The biaxial strain in the (0001) plane at which Al2SeS (P-6m2) attains a given maximum zone-centre phonon frequency without LO shift

For Al2SeS (P-6m2), the aim is a maximum zone-centre phonon frequency without LO shift of 487.89 cm⁻¹, within 1.00 cm⁻¹, by adjusting the biaxial strain in the (0001) plane. Each run is calculated with PBE+D3(BJ) in CP2K. No settings other than -1.6, -0.8, 0, +0.8 and +1.6 % were accessible to the calculations.

The search starts at +0.8 %, which gives 482.96 cm⁻¹. The value falls short of the target, and the way to go is not yet known. A run at +1.6 % gives 477.92 cm⁻¹.

Drawn through the last two runs, a straight line meets the target at about +0.02 %. The next run is at 0 %, the nearest setting, and gives 488.08 cm⁻¹. The search ends at 0 %, whose value of 488.08 cm⁻¹ meets the target, after three runs.